Question: at which pressure does the mean nearest-neighbour distance of Zr2TiVSi4 (Pmm2) reach 2.5429 Å, within 0.0020 Å? Calculations with r2SCAN in VASP are used to answer it. Only the following settings can be checked: 0, 3, 6, 9 and 12 GPa.

At 3 GPa, the starting point, the result is 2.5562 Å. The value so far is too high. Since pressure usually brings the atoms closer together, the next run moves to 9 GPa, which gives 2.5327 Å. The next setting comes from a straight line through the last two runs, which hits the target at roughly 6.4 GPa. Nearest available is 6 GPa, with 2.5443 Å. That is within tolerance of the target, so the search stops here.